We ask at which share of Mg replaced by Zn the band gap of MgF2 (rutile) reaches 3.54 eV, within 0.20 eV. PBE+D3(BJ) calculations in CP2K 2026.2 answer this. The crystal structures were relaxed with PBEsol beforehand. Calculations are available only at 0, 25, 50, 75 and 100 %.

We start at 25 %. This gives 5.50 eV. This is too high. One run does not show which way to go. A second run at 0 % gives 6.96 eV. Drawing a straight line through the last two results points to about 59 %. At the nearest setting, 50 %, the result is 4.66 eV. A straight line through the last two points meets the target near 74 %. We take 75 %, the nearest setting, which gives 4.07 eV. A linear estimate from the last two runs gives about 97 %. We run at 100 %, the closest setting, and obtain 3.50 eV. The result lies within the tolerance. The search ends after five runs.